**Control of transverse strain in WN (WC type) by strain along [11-20] under uniaxial stress**

We determine the strain along [11-20] under uniaxial stress at which the transverse strain of WN (WC type) reaches -0.187 % to within 0.040 %, using PBE calculations in CP2K 2026.2. No settings other than -1.5, -0.75, +0.75 and +1.5 % were included in the calculations.

An initial run at -0.75 % yields 0.186 %. The result to date is too high. It is established that a crystal that is stretched in one direction usually shrinks across it, so the search continues with +1.5 %, for which a value of -0.356 % is obtained. A straight line through the last two runs reaches the target at approximately +0.80 %. The nearest available setting, +0.75 %, gives -0.181 %. The target is reproduced within the tolerance, and the search terminates at this point.